The aim here is to find the strain along [1-100] under uniaxial stress for which TiVCN (R3m) has a volume per atom of 9.457 Å³, within 0.009 Å³, using PET-OMat-S calculations in UPET 0.3.1. Runs are limited to -2, -1, 0, +1 and +2 %, and no intermediate settings are available.

The initial calculation at 0 % yields 9.405 Å³. Physically, stretching a crystal usually gives it more volume. As the value so far is too low, the next run was made with +2 %, which yields 9.498 Å³. A linear estimate from the last two results places the target near +1.1 %. We therefore run at +1 %, the closest available setting, and obtain 9.451 Å³. The result is within the tolerance of the target value, so no further runs are needed.